Among crystals that contain germanium, one with the right volume per atom

The goal is a crystal with a volume per atom of 14.222 Å³, within 0.600 Å³, from a pool of 11 crystals that contain germanium. Calculations with rev-vdW-DF2, run in Quantum ESPRESSO, check the candidates one by one.

The mean atomic mass of every candidate is already known and listed below.

```
candidate          mean atomic mass (u)
GePbSeS (Pmn2_1)                  97.72
NbSi5Ge3C3 (P3m1)                 40.60
ZrSi3Ge2C2 (P3m1)                 43.10
Si3Ge2PbC2 (P3m1)                 57.59
Ge3PbSe3S (Pm)                    86.76
NbGe2AsTe5 (P3m1)                105.68
InGe2BiTe5 (P3m1)                123.01
YInGe2Te5 (P3m1)                 109.67
Si2Ge3C3 (P3m1)                   38.76
InGeSb3Te7 (P3m1)                120.49
HgGeSb2Te5 (P3m1)                128.30
```

Within crystals that contain germanium, earlier results link a higher mean atomic mass to a larger volume per atom in most cases. That link steers the choice.

1. We begin with NbGe2AsTe5. Its volume per atom comes out as 26.856 Å³.
2. Since the result is too high, the search turns to NbSi5Ge3C3, whose mean atomic mass is lower at 40.60 u. Its result is 14.777 Å³.

That is close enough to the target to end the search, after two runs, with this crystal.